Among 12 crystals that contain indium, we look for an effective electron mass of 0.199 mₑ, allowing a tolerance of 0.040 mₑ. The effective electron mass is computed with mBJ in VASP, one candidate at a time. The crystal structures had been relaxed with r2SCAN before these calculations. The band gap of each candidate is known from earlier calculations and is listed in the following table.

```json
[
  {"candidate": "AlGa4In3N8 (Pm)", "band gap (eV)": 1.87},
  {"candidate": "ZrIn2PbO6 (R32)", "band gap (eV)": 2.73},
  {"candidate": "In2TeS4 (I4/m)", "band gap (eV)": 2.16},
  {"candidate": "Sc4AlGaIn2N8 (Fmm2)", "band gap (eV)": 2.28},
  {"candidate": "Ga3InHg2Se8 (C2)", "band gap (eV)": 1.76},
  {"candidate": "ScAl3In4N8 (Pm)", "band gap (eV)": 1.97},
  {"candidate": "LuAl2InO6 (R3)", "band gap (eV)": 4.76},
  {"candidate": "InCdAsS (R3m)", "band gap (eV)": 1.20},
  {"candidate": "In2SeS (Pmn2_1)", "band gap (eV)": 1.88},
  {"candidate": "InGe3H3O6 (R3m)", "band gap (eV)": 3.03},
  {"candidate": "Al2Ga3InN6 (Cm)", "band gap (eV)": 2.72},
  {"candidate": "AlIn3SbAsP2 (Cm)", "band gap (eV)": 0.90}
]
```

The choice of the next candidate follows a tendency seen in earlier results for crystals that contain indium, where a larger band gap mostly goes with a larger effective electron mass.

The search begins with Sc4AlGaIn2N8. Its effective electron mass is 0.840 mₑ.

This is too high, so a crystal with a smaller band gap comes next: AlIn3SbAsP2, whose band gap is 0.90 eV. It gives 0.120 mₑ.

From the last two results, a linear estimate suggests a band gap of about 1.05 eV. We therefore calculate InCdAsS, whose band gap of 1.20 eV is the closest left, and obtain 0.117 mₑ.

With InCdAsS, the value moves away from the target rather than toward it, showing that the band gap is not the only factor. The search goes on. Since the result is too low, the next candidate should have a larger band gap. We choose AlGa4In3N8, with 1.87 eV, and obtain 0.204 mₑ.

The search thus ends with this crystal, which meets the target within the tolerance.